## Which of the crystals that contain lithium has the wanted band gap

Which of 10 crystals that contain lithium has a band gap of 0.95 eV, within 0.10 eV? We calculate the band gap one candidate at a time with PBEsol in the unnamed code.

We start from the formation energy of the candidates, which earlier calculations provide and the following table shows.

| candidate | formation energy (eV/atom) |
|---|---|
| LiZr2FeO6 (Amm2) | −2.378 |
| Li3In2CoO6 (C2/m) | −1.661 |
| Li3Ag3SbAs (P3m1) | −0.310 |
| LiVSO (P3m1) | −1.587 |
| LiCuS (half-Heusler) | −0.757 |
| NaLiAl2O4 (C2/m) | −2.668 |
| LiGa2 (fluorite) | −0.010 |
| LiIr2Si (Heusler) | −0.700 |
| Li3Sb (P4/mmm) | −0.464 |
| Li4Zn2SiGeO8 (Pm) | −2.128 |

We let earlier results guide the choice: for crystals that contain lithium, the band gap is mostly smaller where the formation energy is higher.

Li3Sb comes first. Its band gap is 0.00 eV.

We need a lower formation energy and take LiCuS, with −0.757 eV/atom. It returns 0.95 eV.

The result satisfies the target 0.95 eV, so the search ends here. It takes two runs.